## Finding the strain along [111] under uniaxial stress at which Rh (fcc) reaches a given density

The question is at which strain along [111] under uniaxial stress the density of Rh (fcc) reaches 12.545 g/cm³, within 0.010 g/cm³. I answered it with revTPSS calculations in VASP. The setup allows runs at -1.2, 0, +1.2 and +2.4 % and at no other settings.

The first run, at +2.4 %, gives 12.452 g/cm³.
The value so far is too low. Since stretching a crystal usually lowers its density, the next run was +1.2 %, which gave 12.546 g/cm³.
The result is within the tolerance. The search is finished after two runs.
Interpolated between the runs, the value 12.545 g/cm³ falls at about +1.21 %.